At what biaxial strain in the (001) plane does the volume per atom of Hf2N2O (C2/c) come to 11.97 Å³, within a tolerance of 0.02 Å³? Calculations with r2SCAN in VASP are used to find out. Calculations for this entry are available only at -3, -2, -1 and 0 %.

Starting at 0 %, the calculation gives 12.37 Å³. So far the result is too high. It is known that stretching a crystal usually gives it more volume, so -2 % is the natural next step, and it gives 12.09 Å³.

A straight line through the last two runs reaches the target at about -2.9 %. The nearest available setting is -3 %, which gives 11.96 Å³. This meets the target of 11.97 Å³ within the tolerance, and the search is complete.